# Which share of Bi replaced by Y gives Bi2SeO2 (I4/mmm) the right band gap

The question here is at which share of Bi replaced by Y the band gap of Bi2SeO2 (I4/mmm) reaches 2.514 eV, within 0.090 eV. We'll answer it with HSE06 calculations in the unnamed code. Keep in mind that the choices are 0, 25, 50, 75 and 100 %. We can't do a run at any other setting.

First try: 100 %, which gives 2.955 eV.

Too high on the first try, and that was at the end of the range, so there is nothing further in that direction. We go to 50 %, which comes out at 2.271 eV.

The linear estimate from the last two runs puts the target at about 68 %. At 75 %, the nearest option, we get 2.530 eV.

75 % works, giving 2.530 eV. We needed three runs to get there.

Here are all the runs from above, in the order we did them.

```json
[
  {"share replaced (%)": 100, "band gap (eV)": 2.955},
  {"share replaced (%)": 50, "band gap (eV)": 2.271},
  {"share replaced (%)": 75, "band gap (eV)": 2.530}
]
```